# Biaxial strain in the (001) plane as a control on the volume per atom of BaSrRuO4 (I4mm)

For BaSrRuO4 (I4mm), the question is which biaxial strain in the (001) plane yields a volume per atom of 15.163 Å³ within 0.030 Å³. Calculations with PBE, carried out in CP2K, provide the answer. No settings other than -1, 0, +1 and +2 % were considered in the runs.

The first run, at 0 %, gives 14.971 Å³.

The current value is too low, and the physics offers a clear guide here: stretching a crystal usually gives it more volume. Following this, the search turns to +2 %, where the value is 15.357 Å³.

The last two runs, joined by a straight line, point to roughly +1.0 %. At +1 %, the closest setting available, the value is 15.164 Å³.

With the result now inside the tolerance, the search ends. It required three runs in all.

All runs mentioned in this section appear in the table below, listed chronologically.

| strain (%) | volume per atom (Å³) |
|---|---|
| 0 | 14.971 |
| 2 | 15.357 |
| 1 | 15.164 |